We determine the pressure at which ScNbO4 (P-4m2) attains a density of 5.255 g/cm³ to within 0.020 g/cm³, using MACE-MPA-0 in MACE 0.3.16. No setting other than 0, 4, 8 and 16 GPa can be sampled.

The first run, at 0 GPa, gives 5.133 g/cm³. The value obtained so far is too low. It is known that pressure raises the density, so the search moves to 8 GPa and obtains 5.367 g/cm³. From a straight line through the last two runs, the target lies near 4.2 GPa. Running at the nearest setting, 4 GPa, yields 5.256 g/cm³. The search is complete after three runs, since this value matches the target within the tolerance.

The complete sequence of runs is given in the table below.

```
pressure (GPa)  density (g/cm³)
0                         5.133
8                         5.367
4                         5.256
```